### Finding the shear strain between [1-100] and [11-20] that gives GeBiSbTe4 (R3m) the wanted mean nearest-neighbour distance

To find the shear strain between [1-100] and [11-20] that brings the mean nearest-neighbour distance of GeBiSbTe4 (R3m) to 3.037 Å, within a tolerance of 0.001 Å, a sequence of rev-vdW-DF2 calculations was run with CP2K. Calculations are available only at 0, +1.5, +3 and +4.5 %, so the answer has to be drawn from these settings.

A calculation at 0 % provides the starting value of 3.046 Å. A value that is too high at the very end of the range leaves only the settings on one side to be tried, and the search accordingly moved to +3 %, where the result was 3.028 Å. A straight line through the last two runs reaches the target at about +1.5 %, and the nearest available setting, +1.5 %, gives 3.037 Å. The result is therefore close enough to the target, and the search concluded after three runs.